### Matching a chosen minimum direct gap within crystals that contain selenium

Aim: among 14 crystals that contain selenium, find one with a minimum direct gap of 1.36 eV, within 0.06 eV. Candidates are calculated one by one with optB88-vdW in VASP. Geometries come from an earlier relaxation with PBEsol. Known in advance for every candidate is its mean atomic mass, given here.

| candidate | structure | mean atomic mass (u) |
|---|---|---|
| PbSe | rock salt | 143.09 |
| Cd5TeSe2S2 | I-4m2 | 91.17 |
| Zn6Te5Se | P3m1 | 92.44 |
| CdPbSe2 | P3m1 | 119.39 |
| Cd5PbSe3S3 | Cm | 91.86 |
| SiSnSe2S2 | C2 | 61.48 |
| Cd2Sn2SeS3 | Cm | 79.67 |
| MgPbSeS | R3m | 85.63 |
| GeSnTeSe | R3m | 99.48 |
| KNaSeO4 | P-3m1 | 29.29 |
| LiZr2BiSe6 | Pmm2 | 87.22 |
| Sn2SeS3 | Imm2 | 68.76 |
| Ga2Tl2Te3Se | Fmm2 | 126.25 |
| MgCdSe2 | P3m1 | 73.66 |

For crystals that contain selenium, earlier results link a higher mean atomic mass with a smaller minimum direct gap in most cases. That trend steers the choice of candidate.

Starting with SiSnSe2S2, the result is 1.67 eV. Too high. The next candidate should have a higher mean atomic mass, so MgCdSe2 (73.66 u) is tried. It gives 1.33 eV. That result meets the target of 1.36 eV, and the search stops after two runs.